Finding the biaxial strain in the (0001) plane that gives WMoN2 (P3m1) a chosen volume per atom

At what biaxial strain in the (0001) plane is the volume per atom of WMoN2 (P3m1) equal to 12.19 Å³, within 0.03 Å³? PBE calculations in Quantum ESPRESSO give the answer. Calculations can be done at -1.2, 0, +1.2 and +2.4 % and at no other setting.

A run at 0 % yields 11.86 Å³.

The current value is too low. It is known that stretching a crystal usually gives it more volume. This points to +2.4 %, and the run there gives 12.19 Å³.

This is within the tolerance of the target, so the search ends.